**Screening crystals that contain gallium for a target density of states near the Fermi level**

The task in this entry is to find, among 14 crystals that contain gallium, one whose density of states near the Fermi level is 0.490 states/eV per atom within 0.030 states/eV per atom. Each candidate is calculated separately with PBEsol in GPAW.

From earlier calculations, the candidates have the volumes per atom shown here.

\begin{tabular}{lrr}
\hline
candidate & structure & volume per atom (Å³) \\
\hline
AlGaCo & half-Heusler & 14.741 \\
ScTaGa2 & Pmmm & 16.880 \\
GaCu6Ge & Pmm2 & 12.248 \\
Cr4AlGaC2 & P-6m2 & 10.810 \\
GaPt2Bi & Pmmn & 19.463 \\
Cs2LiGaI6 & P4/mmm & 38.372 \\
Ga2SbBr & R-3m & 24.876 \\
Ti2AlGa & Cmmm & 15.494 \\
GaRu3 & Fm-3m & 13.669 \\
LiGaTe2 & P3m1 & 26.304 \\
GaInBAs3 & P3m1 & 21.406 \\
TaGa & Cmmm & 16.273 \\
Li2GaAu & F-43m & 14.703 \\
Cr3GaN & Pm-3m & 10.840 \\
\hline
\end{tabular}

In earlier results for crystals that contain gallium, crystals with a larger volume per atom mostly had a lower density of states near the Fermi level. I rely on this when picking the next candidate.

Beginning with GaRu3, I get 0.895 states/eV per atom.

Too high. I therefore pick Ga2SbBr, whose volume per atom is larger at 24.876 Å³, and obtain 0.479 states/eV per atom.

So this is the crystal the search was meant to find.